The goal is a volume per atom of 20.279 Å³ for Mo2TeSe2S (P3m1), with a tolerance of 0.020 Å³, and the setting we vary is the strain along [0001] under uniaxial stress. Each run is a MACE-MPA-0+D3(BJ) calculation in MACE 0.3.16. We can only run the calculation at a fixed set of settings, namely -2.25, -1.5, -0.75 and 0 %.

So first we try 0 %. That gives 20.542 Å³.

The value so far is too high. We know that stretching a crystal usually gives it more volume, so the next setting should lie on the side that corrects this. That points to -1.5 %, which gives 20.286 Å³. This is close enough to the target of 20.279 Å³, and we can stop.